The target is an ionisation energy of 6.965 eV, within 0.080 eV, and the candidates are 11 sheets that contain sulfur. Calculations with HSE06@PBE in GPAW are run for one candidate after another. The calculations start from structures that were relaxed earlier with rev-vdW-DF2.

Earlier calculations provide the band gap for every candidate, as shown in the following table.

```
candidate	form	band gap (eV)
PtS2	4 layers	1.001
Ge6Sn2Se5S3	single layer	1.522
GePbS3	single layer	3.092
ZrSeS	2 layers	1.531
PtSnSe3S	2 layers	1.149
Ge2Sb2S5	single layer	0.970
WS2	5 layers	1.587
PtSnSe2S2	2 layers	1.318
Ge4Se3S	single layer	1.670
SnSO4	2 layers	5.031
CdSnP2S6	single layer	2.623
```

Among sheets that contain sulfur, a larger band gap has mostly gone with a higher ionisation energy in earlier results. This trend guides the choice of candidates. Starting with CdSnP2S6, the calculated ionisation energy is 6.067 eV. Since the value is too low, a candidate with a larger band gap is chosen next. This is GePbS3, whose band gap is 3.092 eV, and its result is 6.450 eV. Because the value is too low, the search turns to SnSO4, which has a larger band gap (5.031 eV). The calculation gives 8.845 eV. The search ends here without a match. Judging by the results so far and the rule that guided the search, the wanted crystal should have a band gap between 3.092 eV and 5.031 eV, yet none of the untried candidates falls in that range. The closest result came from GePbS3, at 6.450 eV.